Using VASP with PBEsol, runs at several values of the pressure are made until the Grüneisen parameter of TlBiS2 (R-3m) is within 0.03 of 1.40. Runs are available only at the following settings: 0, 2, 4 and 6 GPa.

At 0 GPa, the starting point, the result is 1.81.

Since the first value, taken at one end of the available settings, was too high, the remaining candidates all lie on a single side. Next comes 4 GPa, and it gives 1.40. The result lies within the tolerance, and the search is finished.